To identify which of 9 crystals of space group C2/m that contain oxygen has a bulk modulus of 24.42 GPa within 3.00 GPa, we compute the bulk modulus of individual candidates sequentially with SevenNet-0 in SevenNet 0.13.0. For each candidate, the formation energy has been determined in earlier calculations. These values are collected below.

```
candidate     formation energy (eV/atom)
Al4SnO8                           −2.712
Al3InO6                           −2.597
Al4SiO8                           −2.945
LaScCu2O4                         −2.331
NaLi3H8Cl4O4                      −1.408
GeO2                              −1.627
Al4GeO8                           −2.736
Lu2AlGaO6                         −2.972
SiO2                              −2.586
```

Within crystals of space group C2/m that contain oxygen, a higher formation energy has mostly been found together with a lower bulk modulus in previous results, and this observation informs which candidate is examined next.

The search starts with Lu2AlGaO6, which gives 165.26 GPa.

The result being too high, the search proceeds to GeO2, whose formation energy of −1.627 eV/atom is higher. It returns 164.02 GPa.

The value lies above the target. The next candidate, NaLi3H8Cl4O4, has a higher formation energy of −1.408 eV/atom and gives 24.03 GPa.

This crystal is therefore the one sought, and the search ends after three runs.